## Locating a wanted net spin moment per atom among crystals that contain lanthanum

This entry searches 12 crystals that contain lanthanum for a net spin moment per atom of 0.25 μB within 0.01 μB, calculating one candidate at a time by LDA in VASP. Before these calculations I relaxed the crystal structures with a different method, PBE. From earlier calculations, the candidates have the densities of states near the Fermi level shown here.

| candidate | structure | DOS within 0.2 eV of the Fermi level (states/eV per atom) |
|---|---|---|
| La2ScFeO6 | P4/mmm | 0.425 |
| KLaRu2O6 | P4/mmm | 0.741 |
| La2CoSnO6 | Fm-3m | 0.196 |
| NaLaRu2O6 | P4/mmm | 0.738 |
| LaMnO3 | cubic perovskite | 0.256 |
| RbLaRu2O6 | P4/mmm | 0.728 |
| LaCrGe3 | P6_3/mmc | 0.392 |
| LaCoSi | P4/nmm | 0.628 |
| NaLaVO4 | I4mm | 0.501 |
| LaTiO3 | P3m1 | 0.636 |
| La2TiFeO6 | P4/mmm | 0.355 |
| La2AlRuO6 | P4/mmm | 0.377 |

In earlier results for crystals that contain lanthanum, crystals with a higher density of states near the Fermi level mostly had a smaller net spin moment per atom. I rely on this when picking the next candidate.

The first candidate is NaLaVO4, and its net spin moment per atom comes out as 0.11 μB.

The value falls short of the target. Next comes La2TiFeO6, with a lower density of states near the Fermi level of 0.355 states/eV per atom, and it gives 0.25 μB.

This crystal fits 0.25 μB, and it ends the search after two runs.